The search covered 10 sheets that contain germanium, and the aim was an ionisation energy of 7.80 eV, within 0.08 eV. The ionisation energy was obtained for each candidate in turn with r2SCAN in VASP 6.6.1. Before these calculations, the structures had been relaxed with a different method, PBEsol.

The table below lists the band gap of the candidates, taken from earlier calculations.

```
candidate      band gap (eV)
HgGeCl6                 2.93
HgGeBr6                 1.79
TiGeO3                  1.99
CdGeCl6                 3.15
GeSnSe4                 0.48
GeI2                    2.41
Ge2IBr3                 2.39
GeSnSb4Te4Se4           0.34
CdGeBr4Cl2              2.22
Ge3Se2S4                0.28
```

Among sheets that contain germanium, a larger band gap had mostly gone with a higher ionisation energy in earlier results. The choice of candidates followed this trend.

For Ge3Se2S4, the first candidate, the ionisation energy was 5.91 eV.

This was too low, so a crystal with a larger band gap was taken next: CdGeBr4Cl2, whose band gap was 2.22 eV. It gave 7.42 eV.

A straight line through the last two results put the target at a band gap of about 2.71 eV. Of the candidates left, HgGeCl6 came nearest, at 2.93 eV, and it gave 7.81 eV.

The crystal examined last was accordingly the one being looked for.